Among 13 crystals of space group Pmmm, one with a maximum atomic spin moment of 2.532 μB is sought. The tolerance is 0.100 μB. Candidates are calculated one after another with LDA in VASP 6.6.1. Earlier calculations give the density of states near the Fermi level for every candidate. They are listed below.

| candidate | DOS within 0.2 eV of the Fermi level (states/eV per atom) |
|---|---|
| Fe2CoNi | 1.6 |
| Co2NiPt | 1.2 |
| TiMn2AuO4 | 0.2 |
| LiCdCo4Au2 | 1.2 |
| MnFeCo3Ni3 | 1.3 |
| Fe2Ni2Pd3Rh | 1.0 |
| VMn2AuO4 | 0.5 |
| Fe2PdPt | 0.7 |
| FeNi3 | 1.1 |
| FeNi4PdPt2 | 1.3 |
| Mn2NiAuO4 | 0.5 |
| Ni3Au | 1.5 |
| InNi3 | 1.1 |

Among crystals of space group Pmmm, a higher density of states near the Fermi level mostly goes with a smaller maximum atomic spin moment. The search uses this to pick candidates.

Candidate 1 is Fe2PdPt, with a maximum atomic spin moment of 2.701 μB. This result is too high. A crystal with a higher density of states near the Fermi level is therefore next. This is Fe2Ni2Pd3Rh, with a density of states near the Fermi level of 1.0 states/eV per atom. It gives 2.948 μB. The result for Fe2Ni2Pd3Rh departs from the expected trend. The density of states near the Fermi level does not account for everything. Further candidates follow. We are above the target. So we look for a higher density of states near the Fermi level. FeNi3, at 1.1 states/eV per atom, gives 2.468 μB. The result matches the target of 2.532 μB within the tolerance. The search ends with this crystal.